### Matching a chosen Fermi velocity within crystals of the Cu3Au type

This search goes through 11 crystals of the Cu3Au type one at a time, calculating the Fermi velocity with PBEsol in VASP 6.6.1, until one reaches 2.70 ×10⁵ m/s within 0.20 ×10⁵ m/s.

For each candidate, the volume per atom from previous calculations is listed below.

| candidate | volume per atom (Å³) |
|---|---|
| Ta3Ni | 16.01 |
| TaRh3 | 14.23 |
| In3Ni | 19.56 |
| Cr3Ge | 11.82 |
| CdAu3 | 17.53 |
| ScGa3 | 16.59 |
| HfRu3 | 14.80 |
| CoPd3 | 13.70 |
| Fe3Mo | 11.27 |
| ThRh3 | 16.86 |
| Nb3Ag | 17.22 |

Previous results suggest that, for crystals of the Cu3Au type, the Fermi velocity is mostly higher where the volume per atom is larger. Candidates are picked with this in mind. The first candidate is Ta3Ni, and its Fermi velocity comes out as 3.56 ×10⁵ m/s. Above target, hence a candidate with a smaller volume per atom: HfRu3, with 14.80 Å³, giving 4.52 ×10⁵ m/s. HfRu3 went the wrong way, contrary to the rule of thumb. Clearly volume per atom does not settle the matter on its own, and we carry on. Since that is too high, CoPd3 is run next for its smaller volume per atom (13.70 Å³). It gives 2.56 ×10⁵ m/s. This crystal meets the target of 2.70 ×10⁵ m/s, so no further candidates need checking.